Si (diamond): strain along [110] under uniaxial stress required for a given volume per atom

The strain along [110] under uniaxial stress at which the volume per atom of Si (diamond) equals 19.917 Å³, to within 0.020 Å³, is found by calculations in LAMMPS 22 Jul 2025 with spline MEAM. Admissible settings: -2, -1, 0, +1 and +2 %. No intermediate values can be computed.

At 0 %, the first run yields 20.019 Å³.

With the value too high, the next setting is chosen on the side indicated by physics: stretching a crystal usually gives it more volume. This gives -1 %, with the result 19.917 Å³. The result lies within the tolerance, and the search stops here, after two runs.